Finding a target longitudinal speed of sound among crystals of three elements

The task was to find a crystal with a longitudinal speed of sound of 6.585 km/s, within 0.100 km/s, among 10 crystals of three elements. Calculations used PBEsol in the unnamed code, one crystal after another. The table shows the volume per atom of the candidates, as found in earlier calculations.

```json
[
  {"candidate": "FeCu3Se4", "structure": "P-43m", "volume per atom (Å³)": 20.0},
  {"candidate": "TaNbAl6", "structure": "P4/nmm", "volume per atom (Å³)": 15.6},
  {"candidate": "Ge3Sn3N8", "structure": "R-3m", "volume per atom (Å³)": 11.6},
  {"candidate": "ScAgSe2", "structure": "I-42d", "volume per atom (Å³)": 26.6},
  {"candidate": "CoPtCl6", "structure": "R-3", "volume per atom (Å³)": 19.9},
  {"candidate": "LuY3O6", "structure": "Cm", "volume per atom (Å³)": 13.1},
  {"candidate": "Al2CuPt", "structure": "P3m1", "volume per atom (Å³)": 14.4},
  {"candidate": "YNbO4", "structure": "C2/c", "volume per atom (Å³)": 12.1},
  {"candidate": "TaNbAl6", "structure": "Cmmm", "volume per atom (Å³)": 15.6},
  {"candidate": "AlWSe4", "structure": "C2/m", "volume per atom (Å³)": 20.7}
]
```

The choice followed earlier results for crystals of three elements. In these, the longitudinal speed of sound was mostly lower where the volume per atom was larger. FeCu3Se4 was calculated first. The longitudinal speed of sound was 3.195 km/s. The value fell short, so we moved to a smaller volume per atom. YNbO4, at 12.1 Å³, gave 6.586 km/s. That was within the tolerance, so this crystal was the one sought. No more crystals were tried.